**Screening crystals that contain hafnium for a target density**

Target: a density of 7.52 g/cm³ within 0.20 g/cm³, among 8 crystals that contain hafnium. Each candidate is calculated in turn with PBEsol+U in Quantum ESPRESSO. The mean atomic mass of each candidate is already known:

| candidate | structure | mean atomic mass (u) |
|---|---|---|
| HfSiO4 | F-43m | 45.10 |
| SrMgHfTiO6 | F-43m | 43.43 |
| HfTiO4 | I-4m2 | 48.39 |
| Sr2HfTiO6 | Fm-3m | 49.76 |
| MgHfTiPbO6 | F-43m | 55.39 |
| HfO2 | I4_1/amd | 70.16 |
| BaSrHfTiO6 | F-43m | 54.73 |
| HfTi2GeO8 | P3 | 39.57 |

The choice is guided by earlier results for crystals that contain hafnium: where the mean atomic mass is higher, the density is mostly higher as well. Starting with HfTi2GeO8 gives 2.66 g/cm³. Too low, hence a higher mean atomic mass. MgHfTiPbO6, at 55.39 u, gives 7.31 g/cm³. The result is too low, so HfO2 follows, with a higher mean atomic mass of 70.16 u. It yields 8.37 g/cm³. Mean atomic mass of the wanted crystal, as inferred from the results and the search rule: between 55.39 u and 70.16 u. No untried candidate lies in this range, so the search stops here. The closest value, 7.31 g/cm³, belongs to MgHfTiPbO6.